Screening of tin-doped crystals that contain phosphorus for a target substitution energy

Among 11 tin-doped crystals that contain phosphorus, a crystal with a substitution energy of 2.36 eV within 0.09 eV is sought. The candidates are calculated one after another with PBEsol in the unnamed plane-wave code. The following table lists the candidates together with their change in volume per atom, taken from earlier calculations.

```
candidate	crystal structure	defect	change in volume (%)
AlGa5As3P3	Cm	Sn-doped, cell of 36 atoms	1.37
AlInSbP	R3m	Sn-doped, cell of 28 atoms	-0.58
NbP	I4_1md	Sn-doped, cell of 36 atoms	1.72
Th4AsP3	Im-3m	Sn-doped, cell of 32 atoms	1.44
Ga5AsP4	Cm	Sn-doped, cell of 30 atoms	1.99
RuP3	P-1	Sn-doped, cell of 48 atoms	1.63
In2SbP	R3m	Sn-doped, cell of 28 atoms	-0.21
AlIn5Sb2P4	P3m1	Sn-doped, cell of 36 atoms	-0.34
Li3P	P6_3/mmc	Sn-doped, +2% biaxial strain in the (0001) plane, cell of 72 atoms	0.88
Sc2BiP	P6_3/mmc	Sn-doped, cell of 32 atoms	-0.48
AlInB2P4	Amm2	Sn-doped, cell of 32 atoms	1.43
```

For tin-doped crystals that contain phosphorus, it is known from earlier results that the substitution energy is mostly higher where the change in volume per atom is larger. This relation served as a guide in the search.

1. The first candidate is Sn-doped RuP3, for which a substitution energy of 2.53 eV is obtained.
2. To lower the result, a crystal with a smaller change in volume per atom is selected: Sn-doped Th4AsP3 (1.44 %). Its calculation yields 2.31 eV.

This crystal is therefore the one that was sought, and the search was concluded after two runs.